The question is which of 10 crystals with the rutile structure has a density of 6.0 g/cm³, within 0.2 g/cm³. The density is calculated for one candidate at a time with PBE in VASP 6.6.1.

Here is the mean atomic mass of every candidate, which is already available.

\begin{tabular}{lr}
\hline
candidate & mean atomic mass (u) \\
\hline
IrS2 & 85.4 \\
WO2 & 71.9 \\
Ti2N & 36.6 \\
CoF2 & 32.3 \\
Ag2B & 75.5 \\
CuO2 & 31.8 \\
CeO2 & 57.4 \\
IrO2 & 74.7 \\
IrSe2 & 116.7 \\
ZnF2 & 34.5 \\
\hline
\end{tabular}

To choose the next candidate, it helps that for crystals with the rutile structure a higher mean atomic mass has mostly gone with a higher density in earlier results.

Starting with IrS2, the calculated density is 7.9 g/cm³.

That is too high, so the next candidate should have a lower mean atomic mass: CeO2, with 57.4 u. It gives 5.9 g/cm³.

This crystal matches the target within tolerance, which ends the search.